Tuning the strain normal to the plane of BaCaNb2O6 (P4/mmm) by biaxial strain in the (110) plane

Question: at which biaxial strain in the (110) plane does the strain normal to the plane of BaCaNb2O6 (P4/mmm) reach 0.74 %, within 0.10 %? Calculations with PBEsol in VASP are used to answer it. Runs are available only at -1.5, -0.75, +0.75 and +1.5 %.

First, at +0.75 %: -0.70 %. The value so far is too low. Since a crystal that is stretched in a plane usually gets thinner across it, the next run moves to -1.5 %, which gives 1.42 %.

A straight line through the last two runs reaches the target at about -0.78 %. The nearest available setting is -0.75 %, which gives 0.71 %. That is within tolerance of the target, so the search stops here.